The lattice parameter c of Mg5ZnO6 (Cmmm) as a function of pressure

At what pressure does the lattice parameter c of Mg5ZnO6 (Cmmm) reach 4.21 Å within 0.01 Å? Runs with optB88-vdW in CP2K settle this. Calculations are available only at 0, 2.5, 5 and 7.5 GPa, so the answer must be chosen from these settings.

Starting at 0 GPa gives 4.27 Å. It is known that pressure usually shortens the lattice parameters. The present value is too high, so the search moves to 5 GPa and obtains 4.23 Å.

A linear estimate from the last two results puts the target at about 7.5 GPa, so the run is made at 7.5 GPa, the closest setting available, and gives 4.21 Å. The target of 4.21 Å is thereby reached within the tolerance, after three runs in total.